### Finding a crystal with a wanted elastic constant C33 among crystals that contain strontium

Here we look for a crystal with an elastic constant C33 of 239.2 GPa, within 7.0 GPa, among 8 crystals that contain strontium. One candidate at a time is calculated with PET-OMat-S using UPET. Since the mean nearest-neighbour distance of each candidate was calculated earlier, we can list it right away:

```
candidate,structure,mean nearest-neighbour distance (Å)
SrZn2Si2,P-3m1,2.630
Sr2VMnO6,P4/mmm,2.069
SrHfBiSb5,P4/mmm,3.256
SrRuNO2,P4/mmm,2.117
Sr2VAlO6,P4/mmm,2.046
Sr2AgAuSb2,P-6m2,3.013
SrZnO2,P4/mmm,2.196
SrVAs2,I4/mmm,2.749
```

For crystals that contain strontium, earlier results show a common pattern: when the mean nearest-neighbour distance is larger, the elastic constant C33 is mostly lower. Let's use that to pick candidates.

1. The first candidate is SrZnO2, and its elastic constant C33 comes out as 150.5 GPa.
2. This is too low, so a crystal with a smaller mean nearest-neighbour distance is taken next: Sr2VAlO6, with 2.046 Å. It gives 241.4 GPa.

That value is close enough to the target of 239.2 GPa, and this crystal is the one the search was after. It took two runs.